At which biaxial strain in the (100) plane does SiO2 (rutile) reach a minimum direct gap of 5.119 eV, within 0.040 eV? We settle this with PBEsol+D3 calculations done in SIESTA. We can run the calculation at -1.6, -0.8, 0, +0.8 and +1.6 %, but not at settings between these values.

The search begins at 0 %, with a result of 5.264 eV. The value is above the target. With only one point we cannot yet see the direction, so the next run was at +0.8 %, giving 5.099 eV. That result falls inside the tolerance, and the search ends after two runs.